## Finding the share of Pt replaced by Sn that brings PtSe2 (CdI2 type) to a chosen lattice parameter c

We look for the share of Pt replaced by Sn that brings the lattice parameter c of PtSe2 (CdI2 type) to 4.860 Å, within 0.060 Å, using PBE+D3(BJ) calculations in VASP. Only the settings 0, 33.3, 66.7 and 100 % are available for calculation.

The first run, at 33.3 %, gives 5.157 Å. That is too high, and one run does not show which way to go, so we try 0 %. It gives 4.825 Å. This one is within the tolerance, and the search finishes.